The task is to identify, from 8 crystals of three elements, a crystal whose maximum zone-centre phonon frequency without LO shift equals 1127.11 cm⁻¹ within 40.00 cm⁻¹. I proceed candidate by candidate, calculating the maximum zone-centre phonon frequency without LO shift with GAM in VASP 6.6.1. For each candidate I already have the volume per atom from previous calculations, which the following table lists.

| candidate | volume per atom (Å³) |
|---|---|
| NaPN2 (I-42d) | 10.983 |
| IrGeP (Pmn2_1) | 16.032 |
| NbAl3Ni2 (P4/mmm) | 13.498 |
| TaAl3Ni2 (P4/mmm) | 13.474 |
| SrIrAs (P6_3/mmc) | 24.202 |
| Al2NiRh (Heusler) | 12.929 |
| AgPN2 (I-42d) | 11.495 |
| SrRhAs (P6_3/mmc) | 24.241 |

Earlier results for crystals of three elements show that those with a larger volume per atom mostly have a lower maximum zone-centre phonon frequency without LO shift. I use this to guide the choice of the next candidate.

I began with TaAl3Ni2, for which the maximum zone-centre phonon frequency without LO shift comes out as 352.32 cm⁻¹. Since the value falls short of the target, the next candidate should have a smaller volume per atom. I chose NaPN2 (10.983 Å³) and obtained 1107.99 cm⁻¹. This crystal is the one sought, and two runs were enough to find it.